We calculate the minimum direct gap of 11 crystals of four elements one by one with HSEsol in VASP until one reaches 0.924 eV within 0.100 eV. We relax the crystal structures with r2SCAN before these calculations. Below, we list the mean atomic mass of each candidate, available before the search.

| candidate | structure | mean atomic mass (u) |
|---|---|---|
| TiRuBi2O6 | R-3m | 66 |
| Al2Ga3InP6 | P3m1 | 47 |
| AlGaSbAs | Pmm2 | 73 |
| Mg6Te2Se3S | P3m1 | 56 |
| Y2ScInN4 | P4mm | 49 |
| Ge4PbTe2Se3 | R3m | 99 |
| Sr2TiSnO6 | P4/mmm | 44 |
| CsLaGe2O6 | P4/mmm | 51 |
| TiCd2SnO6 | R3 | 49 |
| LaZnAuSb2 | P3m1 | 129 |
| KYZr2O6 | Amm2 | 41 |

Among crystals of four elements, a higher mean atomic mass mostly goes with a smaller minimum direct gap, according to earlier results. The search uses this to pick candidates.

For TiCd2SnO6, the first candidate, we get 3.839 eV. The result is too high, so we move to a crystal with a higher mean atomic mass: Ge4PbTe2Se3, with 99 u. It gives 0.929 eV. The result identifies this crystal as the one sought, which completes the search.